This section describes a search among 10 crystals of space group Immm for a formation energy of -0.87 eV/atom, allowing 0.10 eV/atom. Candidates are calculated one at a time with LDA in VASP.

As a starting point, earlier calculations supply the volume per atom of each candidate, summarised below.

```
candidate  volume per atom (Å³)
Hf2SiSnO8                 10.93
Zr2GeSnO8                 11.56
Zr2HfTiO8                 11.79
CoNi2Si6                  12.52
NiRu2                     12.18
Nb2NiSi2                  13.83
TiMo3                     15.00
K2PtSe2                   25.22
TaNb2CN2                  10.54
NiRu2Si6                  13.81
```

For crystals of space group Immm, earlier results indicate that the formation energy is mostly higher where the volume per atom is larger. The choice of candidates follows this trend.

1. Starting with Zr2HfTiO8, we obtain a formation energy of -3.72 eV/atom.
2. Since the value is too low, we choose K2PtSe2, which has a larger volume per atom of 25.22 Å³. The calculation yields -0.93 eV/atom.

With this value inside the tolerance, the search is complete after two runs, and this crystal is the one sought.